The aim is to find, among 9 crystals of space group I-42m that contain selenium, one with a band gap of 1.7 eV, within 0.1 eV. Candidates are calculated one after the other with HSE06 in the unnamed plane-wave code. The structures used here come from a prior relaxation with r2SCAN. The candidates and their known mean atomic masses:

| candidate | mean atomic mass (u) |
|---|---|
| Cu2AgPSe4 | 72.7 |
| BaNa2SiSe4 | 65.9 |
| CdAg2SnSe4 | 95.3 |
| Zn2AlAgSe4 | 72.7 |
| CdAg2SiSe4 | 84.0 |
| ZrZnCu2Se4 | 74.9 |
| CdAg2GeSe4 | 89.6 |
| ZnAu2SnSe4 | 111.7 |
| CdCu2SnSe4 | 84.3 |

The search is guided by earlier results for crystals of space group I-42m that contain selenium, in which a higher mean atomic mass mostly came with a smaller band gap. First, CdAg2GeSe4 is calculated. Result: 0.8 eV. Since the value is below the target, the search moves to a lower mean atomic mass. ZrZnCu2Se4, at 74.9 u, yields 1.8 eV. The search ends with this crystal.